### Search among crystals of three elements for a target bulk modulus

Which of 10 crystals of three elements has a bulk modulus of 69.2 GPa, within 1.0 GPa? To answer this, I calculated the bulk modulus of one candidate after another with PBEsol+D3(BJ) in VASP.

The table below gives the formation energy of every candidate, taken from earlier calculations.

| candidate | formation energy (eV/atom) |
|---|---|
| ZnBeS2 (P-4m2) | -0.9903 |
| InCuSe2 (P-4m2) | -0.3337 |
| Ga4SbAs3 (P-43m) | -0.1937 |
| Al4As3P (Amm2) | -0.3941 |
| Al4As3P (P-43m) | -0.3962 |
| CuInS2 (P-4m2) | -0.5541 |
| Ca3SeC (Pm-3m) | -0.6362 |
| Al4AsP3 (P-43m) | -0.4696 |
| Al4SbAs3 (P-43m) | -0.2511 |
| In4SbAs3 (P-43m) | -0.0749 |

In earlier results for crystals of three elements, the ones whose formation energy is higher mostly have a bulk modulus that is lower. This trend, which I apply only within crystals of three elements, guided the choice.

1. The bulk modulus of CuInS2, the first candidate, is 82.9 GPa.
2. The value is above the target. Moving to a higher formation energy, I calculated Al4SbAs3, whose formation energy is -0.2511 eV/atom, and found 71.0 GPa.
3. Drawing a straight line through the two most recent results gives a formation energy of roughly -0.2053 eV/atom. I therefore calculated Ga4SbAs3 (-0.1937 eV/atom), the nearest candidate left, and obtained 70.1 GPa.

With this result, the crystal meets the target value 69.2 GPa, and no further candidates were needed.